### Selecting a crystal with a target Debye temperature from crystals that contain titanium

From 15 crystals that contain titanium, a crystal with a Debye temperature of 423.98 K, within 20.00 K, was sought. Each candidate was calculated individually with MACE-MPA-0 in MACE. The table below lists the mean atomic mass, known in advance for each candidate.

```
candidate    structure  mean atomic mass (u)
Ti2SiGe         P2_1/c                  49.1
TiAlNiRh          P4mm                  59.1
TiW3Si2C6         P31m                  60.6
TiTaIr2         P4/mmm                 153.3
TiNb3C4          Pm-3m                  46.8
Ti2InCu         I4/mmm                  68.5
Ti2Co3Pt2Ir       C2/m                 106.9
Ti2CoMo         P4/mmm                  62.7
Ti3Co3Si2Ge        P-6                  49.9
TiCrCN            Pmmm                  31.5
Hf2TiTaO8           P2                  59.5
Sr2TiIrO6       P4/mmm                  51.1
SrTiO3             R3m                  36.7
HfTiNb2N4         P2/m                  58.5
TiS             I4_1md                  40.0
```

For crystals that contain titanium, previous results indicated that a higher mean atomic mass was mostly accompanied by a lower Debye temperature. This trend was used to choose the next candidate. For TiCrCN, the first crystal calculated, the result was 711.46 K. The result was too high, so a crystal with a higher mean atomic mass was chosen next: Ti2Co3Pt2Ir, with a mean atomic mass of 106.9 u. It gave 430.53 K. With this result, the crystal that was looked for had been found.